Setting the share of Ga replaced by Al to get the target lattice parameter c for GaInN2 (Cm)

My goal was a lattice parameter c of 8.046 Å for GaInN2 (Cm), within 0.008 Å, by adjusting the share of Ga replaced by Al. I did the calculations in UPET 0.3.1 at the PET-OMat-S level. The settings available to me are 0, 33.3, 66.7 and 100 %, and nothing in between.

I started at 100 % and got 7.885 Å. The value from my first run was too low, and that run had used the last setting available in that direction. That left one side only, so I tried 33.3 % and got 7.994 Å.

From a linear estimate based on the last two results, the target should lie near 1 %. I ran the closest available setting, 0 %, and got 8.052 Å. Close enough to the target, so I stopped here.